## Selecting crystals of space group Amm2 that contain iodine by formation energy

This entry searches 10 crystals of space group Amm2 that contain iodine for a formation energy of -1.187 eV/atom within 0.040 eV/atom. Each candidate is calculated in turn with PBEsol in VASP 6.6.1.

Known volume per atom of the candidates, from earlier calculations:

| candidate | volume per atom (Å³) |
|---|---|
| Tl2ICl | 33.916 |
| Ag2IBr | 26.224 |
| SnH5CI3N2 | 20.465 |
| K2PtIBr3 | 34.847 |
| CsRbAg4I6 | 37.873 |
| KTlPb2I6 | 40.283 |
| Ag5PS4I2 | 22.970 |
| In2IBr | 32.630 |
| CsAg2IBrCl | 34.377 |
| CsPbI3 | 47.152 |

In earlier results for crystals of space group Amm2 that contain iodine, those whose volume per atom is larger mostly have a lower formation energy. The selection follows this rule, restricted to crystals of space group Amm2 that contain iodine.

A first calculation for Tl2ICl yields -0.816 eV/atom.

The next candidate, KTlPb2I6, has a larger volume per atom of 40.283 Å³ and gives -0.968 eV/atom.

Above target, so a larger volume per atom is needed. CsPbI3, at 47.152 Å³, gives -1.182 eV/atom.

This crystal is the one that was looked for. No further candidates are checked.